A survey of crystals of space group R-3m in pursuit of a target Debye temperature

Calculations with PET-OMat-S in UPET 0.3.1 are used to identify which of 14 crystals of space group R-3m reaches a Debye temperature of 786 K, within 10 K. The candidates are treated one at a time.

The table below gives the known mean atomic mass of every candidate.

| candidate | mean atomic mass (u) |
|---|---|
| LaNbC2 | 63.96 |
| GePb4Te5 | 153.94 |
| YSc4N5 | 33.88 |
| Hf2NiRuSi2 | 95.49 |
| YHg | 144.75 |
| TiNb3Al4Ru8 | 77.69 |
| NbWSi2 | 83.23 |
| Zr2Hf2VN5 | 66.04 |
| TiNiSi4 | 36.48 |
| ZrSn3S8 | 58.65 |
| Pt4GeTe5 | 149.09 |
| Nb2Ni3Ag | 78.29 |
| SrGaAg2 | 93.27 |
| Co2Cu2Ag | 70.57 |

Previous results for crystals of space group R-3m reveal that the mean atomic mass and the Debye temperature tend to move in opposite directions, those with a higher mean atomic mass mostly having a lower Debye temperature. This helps to narrow the search.

For Zr2Hf2VN5, the first crystal examined, the result is 552 K.

The last result lies below the target, which points to a crystal with a lower mean atomic mass. YSc4N5, at 33.88 u, produces 787 K.

The result identifies this crystal as the one sought, which concludes the search.